For 9 crystals of space group Imma, the mean nearest-neighbour distance is computed one by one with PW91 using SIESTA, until a value of 2.089 Å within 0.030 Å is found.

The candidates are listed below together with their known mean atomic mass.

| candidate | mean atomic mass (u) |
|---|---|
| LaVN2F2 | 43 |
| CuAgHg | 124 |
| ZrTaC2 | 74 |
| Y2BiSbO7 | 56 |
| CdCuAg | 95 |
| PdPbS2 | 94 |
| Li2ZrTi | 38 |
| Y2NbBiO7 | 54 |
| NiCu2O4 | 36 |

Earlier results for crystals of space group Imma show that a higher mean atomic mass mostly goes with a larger mean nearest-neighbour distance. This is used to guide the choice of candidates.

The first candidate is ZrTaC2, and its mean nearest-neighbour distance comes out as 2.273 Å.

As the value lies above the target, Y2BiSbO7 is selected, having a lower mean atomic mass of 56 u. It gives 2.154 Å.

A straight line through the last two results puts the target at a mean atomic mass of about 46 u. Of the remaining candidates, LaVN2F2 comes nearest (43 u) and gives 1.902 Å.

By a straight line through the last two points, the target lies near a mean atomic mass of 53 u. Y2NbBiO7, with 54 u, comes closest and gives 2.128 Å.

On the basis of the results obtained and the rule by which the search was guided, the wanted crystal is expected to have a mean atomic mass between 43 u and 54 u. No untried candidate falls within this range, and the search is therefore closed without a match. The closest result, 2.128 Å, was obtained for Y2NbBiO7.